We want to find, among 10 crystals that contain oxygen, one whose electronic permittivity is 3.545 to within 0.100. Each candidate is calculated in turn with LDA in the unnamed code. All structures were first relaxed with PBEsol and then used as they were.

Earlier calculations provide the minimum direct gap of each candidate, and we list these values here.

```
candidate  structure  minimum direct gap (eV)
TiO2            Pbcn                     2.65
Li2TaNbO6         R3                     3.51
SrTiO3          Amm2                     2.22
CaZnC2O6         R-3                     4.90
GeO2            Pbcn                     1.86
SiO2        P4_12_12                     5.36
SiO2            Pbcn                     5.62
Ba3BPO3     P6_3/mmc                     1.58
MgZnO2          R-3m                     2.25
ZnCdC2O6         R-3                     4.01
```

Earlier results help here. Among crystals that contain oxygen, those whose minimum direct gap is larger mostly have an electronic permittivity that is lower, and this guides the choice.

1. For GeO2, the first candidate, the result is 4.594.
2. The result is too high. Following the rule of thumb, we pick MgZnO2, which has a larger minimum direct gap of 2.25 eV, and obtain 4.163.
3. Following a straight line through the previous two results leads to a minimum direct gap of about 2.81 eV, so the next candidate is TiO2, at 2.65 eV. It gives 7.531.
4. With TiO2 the result moved away from the target, so the minimum direct gap does not account for everything. Being above the target, this points to a larger minimum direct gap, so we try SiO2 (Pbcn) at 5.62 eV. It yields 3.539.

The result agrees with 3.545 within the tolerance, so this is the crystal that was sought.